Searching crystals that contain chromium for a chosen mean nearest-neighbour distance

The target is a mean nearest-neighbour distance of 2.6280 Å, within 0.0300 Å. The candidates are 13 crystals that contain chromium. One candidate at a time is calculated with PBEsol in Quantum ESPRESSO 7.5. The mean atomic mass of each candidate is already known. The table lists it.

| candidate | mean atomic mass (u) |
|---|---|
| NbCr4C5 (R-3m) | 36.09 |
| CrIn2O4 (spinel) | 49.38 |
| CrP2 (P6/mmm) | 37.98 |
| CrFeB8 (P2/m) | 19.43 |
| Mn2Cr (Fmmm) | 53.96 |
| Cr6As5P (R32) | 59.80 |
| ZrHfCrN3 (P3m1) | 60.62 |
| TiTaCr2C2 (P4mm) | 59.47 |
| CrAl2FeGe2 (P-4m2) | 51.18 |
| BaCrSb2 (I4/mmm) | 108.21 |
| CrWN2 (Pmm2) | 65.96 |
| VCrMo2N4 (P-6m2) | 43.86 |
| HfTa2CrW2 (C2/m) | 160.01 |

The choice of candidate follows a rule for crystals that contain chromium. In earlier results, a higher mean atomic mass mostly came with a larger mean nearest-neighbour distance.

1. The first candidate is VCrMo2N4. Its mean nearest-neighbour distance comes out as 2.0585 Å.
2. The value is too low. The search moves to a higher mean atomic mass. For BaCrSb2, with 108.21 u, the result is 2.9826 Å.
3. The value is too high. The search moves to a lower mean atomic mass. For CrWN2, with 65.96 u, the result is 2.0894 Å.

The search ends without a match. The results so far and the rule that guided the search place the wanted mean atomic mass between 65.96 u and 108.21 u. No untried candidate has a mean atomic mass in that range. The closest result was that of BaCrSb2, at 2.9826 Å.